# A search of crystals of space group Fm-3m for a given volume per atom

Among 9 crystals of space group Fm-3m, one is to be found whose volume per atom equals 18.08 Å³ within a tolerance of 0.40 Å³. The candidates are calculated one after another, with PBE in the unnamed code. For all candidates, the mean atomic mass is known in advance. The values are as follows.

| candidate | mean atomic mass (u) |
|---|---|
| CaH8 | 5.35 |
| Na3H8 | 7.00 |
| Y3Ge6S | 73.46 |
| La3Hf | 148.81 |
| Al7Sn | 38.45 |
| Ba2CaVC6N6 | 32.61 |
| In7O | 102.47 |
| W3Si | 144.90 |
| P | 30.97 |

Earlier results for crystals of space group Fm-3m show a tendency for a higher mean atomic mass to go with a larger volume per atom, and this tendency guides the search.

For CaH8, taken first, the volume per atom comes out as 9.87 Å³.

Since the result falls short of the target, the next candidate should have a higher mean atomic mass. Y3Ge6S is chosen (73.46 u), and 24.84 Å³ is obtained.

The linear estimate from the last two results is a mean atomic mass of about 42.70 u. Since Al7Sn, at 38.45 u, is the closest candidate remaining, it is calculated next, giving 18.10 Å³.

The search is concluded here, as this crystal gives the required value.